The task was to determine at which biaxial strain in the (100) plane TiTaGe2 (Pmm2) has a density of 9.72 g/cm³ to within 0.01 g/cm³. I answered it with PBEsol runs in GPAW. In this setup, runs are possible only at -2, -1, 0, +1 and +2 %.

At −2 %, the first result was 9.75 g/cm³. The value so far is too high. Since stretching a crystal usually lowers its density, I moved to 0 %, which gave 9.66 g/cm³. The linear estimate from the two latest runs is −1.3 %. Taking the nearest setting, −1 %, I obtained 9.72 g/cm³. At −1 % I obtained 9.72 g/cm³, which meets the target. In total I needed three runs.

Below I list the complete set of runs described so far, ordered as they were made.

\begin{tabular}{lr}
\hline
strain (\%) & density (g/cm³) \\
\hline
-2 & 9.75 \\
0 & 9.66 \\
-1 & 9.72 \\
\hline
\end{tabular}